# Finding the strain along [0001] under uniaxial stress at which Si3Ge (P3m1) reaches a wanted volume per atom

At which strain along [0001] under uniaxial stress does the volume per atom of Si3Ge (P3m1) reach 22.470 Å³, within 0.020 Å³? We answer this with GFN1-xTB calculations in tblite 0.8.0. Runs can be performed at -0.8, 0, +0.8 and +1.6 %, but not at any intermediate setting.

We start at 0 %, which gives 22.561 Å³.

The result so far is too high. Since stretching a crystal usually gives it more volume, we move to -0.8 %, which gives 22.458 Å³.

The result falls within the tolerance, and no further runs are needed.

By interpolation, the setting for exactly 22.470 Å³ is close to -0.707 %.